Question: at which strain along [100] under uniaxial stress does the volume per atom of Sr2HfSnO6 (P4/m) reach 13.95 Å³, within 0.01 Å³? The answer is obtained from SevenNet-0 calculations in SevenNet. Calculations are available only at -0.8, 0, +0.8 and +1.6 %.

Starting at -0.8 %, the value obtained is 13.84 Å³.

It is known that stretching a crystal usually gives it more volume. As the value so far is too low, the search continued with +0.8 %. The result was 13.95 Å³.

This is within the tolerance of the target, and the search ends.